Calculations with PBE in VASP 6.6.1, one candidate at a time, look for a volume per atom of 12.837 Å³ within 0.200 Å³ among 12 crystals that contain nickel.

Already known mean atomic mass per candidate:

| candidate | structure | mean atomic mass (u) |
|---|---|---|
| Ta10Ga7Ni | P-31m | 131 |
| Tb4Ni3Bi8 | P-4m2 | 166 |
| LaCoNiGe2 | P4/nmm | 80 |
| Al4NiAgRu2 | R-3m | 60 |
| Co2NiPdSi3Ge | Pm | 55 |
| PrNiP | P6_3/mmc | 77 |
| HfNi2 | cubic Laves | 99 |
| Ti4Ni4PtSi2Ge | Pm | 63 |
| Tb3MnNi3 | P2_1/m | 101 |
| Co3Ni2Si10 | R-3m | 38 |
| Ti2Ni2PtGe | Pmn2_1 | 80 |
| Ni2AuPd | Pmm2 | 105 |

The search is guided by earlier results for crystals that contain nickel: where the mean atomic mass is higher, the volume per atom is mostly larger as well.

The first candidate, Ti2Ni2PtGe, gives 14.607 Å³. The value is above the target, so the next candidate has a lower mean atomic mass. This is Ti4Ni4PtSi2Ge (63 u), which gives 13.903 Å³. The result is too high, which points to a lower mean atomic mass. The next candidate is therefore Co2NiPdSi3Ge, with a mean atomic mass of 55 u, and it gives 13.035 Å³. Match found after three runs: this crystal meets 12.837 Å³ within tolerance.